This search covers 11 crystals that contain titanium. It looks for a density of 7.2 g/cm³, within 0.2 g/cm³. Each run is a rev-vdW-DF2 calculation in CP2K 2026.2 for a single candidate. The following table gives each candidate with its mean atomic mass, known beforehand.

| candidate | mean atomic mass (u) |
|---|---|
| Ti2ReWS8 (Pmm2) | 60 |
| TiPtSe2S2 (C2/m) | 78 |
| TiC (rock salt) | 30 |
| TiAlC2 (P4/mmm) | 25 |
| Hf3TiTe8 (R-3m) | 134 |
| Hf2TiTe2Se4 (P3m1) | 108 |
| ZrHfTiN3 (Imm2) | 60 |
| Ti3Ta2VN6 (Amm2) | 53 |
| ZrTi2SnS8 (P2) | 47 |
| TiTa2CN2 (Amm2) | 75 |
| TiS2 (CdI2 type) | 37 |

Among crystals that contain titanium, a higher mean atomic mass mostly goes with a higher density. Earlier results show this. The search uses it as a guide.

The first candidate is ZrTi2SnS8. Its density comes out as 3.7 g/cm³. Too low. The next pick is Hf2TiTe2Se4, whose mean atomic mass is higher, at 108 u. It gives 6.9 g/cm³. Since the value is too low, Hf3TiTe8 follows. Its mean atomic mass of 134 u is higher. The calculation gives 7.2 g/cm³. The tolerance is met. This crystal is the result of the search.